### Search among crystals that contain nitrogen for a wanted mean nearest-neighbour distance

The question was which of 9 crystals that contain nitrogen would give a mean nearest-neighbour distance of 2.0536 Å, with a tolerance of 0.0090 Å. Candidates were calculated one after the other with PBEsol in Quantum ESPRESSO.

For all candidates, the mean atomic mass was available in advance, as listed in the following table.

```json
[
  {"candidate": "Nb2CN (Imma)", "mean atomic mass (u)": 53},
  {"candidate": "TaVN (P3m1)", "mean atomic mass (u)": 82},
  {"candidate": "GaAlN2 (Pca2_1)", "mean atomic mass (u)": 31},
  {"candidate": "Ga7P3N4 (R3m)", "mean atomic mass (u)": 46},
  {"candidate": "Hf2TiN3 (C2/m)", "mean atomic mass (u)": 74},
  {"candidate": "ScAlN2 (R3m)", "mean atomic mass (u)": 25},
  {"candidate": "TiNb2CN2 (P3m1)", "mean atomic mass (u)": 46},
  {"candidate": "Sc2AlInN4 (P4mm)", "mean atomic mass (u)": 36},
  {"candidate": "Hf2TiCN2 (I4/mmm)", "mean atomic mass (u)": 74}
]
```

Among crystals that contain nitrogen, earlier results indicated that the mean nearest-neighbour distance was mostly larger where the mean atomic mass was higher. The search was guided by this.

We started with Hf2TiCN2, which gave 2.1948 Å. Since the value was too high, the next candidate had a lower mean atomic mass. This was Ga7P3N4, with a mean atomic mass of 46 u, and it gave 2.0595 Å. With this result close enough to 2.0536 Å, the search among the crystals was complete.